To find the share of Au replaced by In at which Au (bcc) has a density of states near the Fermi level of 0.412 states/eV per atom (within 0.010 states/eV per atom), I ran a series of r2SCAN calculations in the unnamed plane-wave code. Please keep in mind that only 0, 25, 50, 75 and 100 % can be computed. Intermediate settings are not accessible.

At 50 %, the calculation gives 0.382 states/eV per atom. This falls short of the target. To find out which direction raises it, a second run at 25 % was made, giving 0.273 states/eV per atom. Since the previous step went the wrong way, 75 % was tried next and gave 0.408 states/eV per atom. That is close enough to the target of 0.412 states/eV per atom, and the search concludes after three runs.

The table that follows lists each of the runs described above, in the order in which they were carried out.

```
share replaced (%),DOS within 0.4 eV of the Fermi level (states/eV per atom)
50,0.382
25,0.273
75,0.408
```